Using PBE in GPAW, we determine the share of P replaced by S at which SiGe5AsP5 (sheet) attains a maximum gap near the Fermi level of 1.499 eV, to within 0.050 eV. We compute this quantity only at 0, 6.67, 10 and 20 %.

Starting at 6.67 %, we obtain a value of 1.288 eV.

The value falls short of the target. Since one run does not reveal the direction, we calculate a second point at 0 % and obtain 1.527 eV. This result lies within the tolerance, and the search ends.